On the biaxial strain in the (0001) plane required for a given Fermi velocity of V2SiC (R-3m)

The question considered here is which biaxial strain in the (0001) plane gives V2SiC (R-3m) a Fermi velocity of 2.954 ×10⁵ m/s, to within 0.010 ×10⁵ m/s. It is answered with PBEsol calculations carried out in Quantum ESPRESSO. The set of settings at which calculations were possible is limited to 0, +0.75, +1.5 and +2.25 %.

The starting point is 0 %, for which the calculation returns 2.881 ×10⁵ m/s.

A value that is too low at an extreme setting leaves only one direction open. Accordingly, +0.75 % was examined next, and it gave 2.928 ×10⁵ m/s.

The last two results, joined by a straight line, indicate a setting of about +1.16 %. The next run uses the closest available value, +1.5 %, and gives 2.979 ×10⁵ m/s.

No setting satisfies the requirement. The target, 2.954 ×10⁵ m/s, falls between the results obtained with the neighbouring settings +0.75 % and +1.5 %, and neither is within the tolerance. Setting +1.5 % comes nearest, with 2.979 ×10⁵ m/s. Interpolating linearly between the two gives approximately +1.13 %.